### Finding the strain along [11-20] under uniaxial stress that gives ZrSeS (P3m1) the wanted transverse strain

Here we search for the strain along [11-20] under uniaxial stress that gives ZrSeS (P3m1) a transverse strain of 0.194 %, within 0.040 %. Each run is a calculation with PBE+D3(BJ) in VASP. The available settings are -2.4, -1.2, +1.2 and +2.4 %, and runs can only be done at these values.

For a start, we try +2.4 %, which gives −0.456 %. The value so far is too low. Since a crystal that is stretched in one direction usually shrinks across it, the next run uses +1.2 %, and it gives −0.222 %. Following a straight line through the last two runs, the target should be at about −0.9 %. So we try −1.2 %, the nearest available setting, and get 0.211 %. This result is within the tolerance, and we are done after three runs.